# Finding a crystal with a given band gap among crystals of two elements

This search looks among 10 crystals of two elements for a band gap of 1.0 eV within 0.1 eV. Candidates are taken one by one, and each is calculated with r2SCAN+SOC in the unnamed plane-wave code. For all candidates, the mean atomic mass is known in advance:

```
candidate             mean atomic mass (u)
LaBr3 (P6_3/m)                       94.66
K2Se (antifluorite)                  52.39
TaN (P-62m)                          97.48
CaSb2 (P2_1/m)                       94.53
W2B (I4/mcm)                        126.16
SbAs (R3m)                           98.34
Na2Te (antifluorite)                 57.86
RuAs2 (Pnnm)                         83.64
HgF2 (fluorite)                      79.53
LaZn (CsCl type)                    102.14
```

The choice is guided by earlier results for crystals of two elements, in which a higher mean atomic mass mostly goes with a smaller band gap. CaSb2 is the first candidate. Its result is 0.0 eV. The result lies below the target, so we pick RuAs2, whose mean atomic mass of 83.64 u is lower. Its result is 0.6 eV. From a straight line through the two most recent results, the target corresponds to a mean atomic mass of about 76.38 u. The closest remaining crystal is HgF2 (79.53 u), with a result of 1.1 eV. With this result inside the tolerance, the search stops here, after three runs.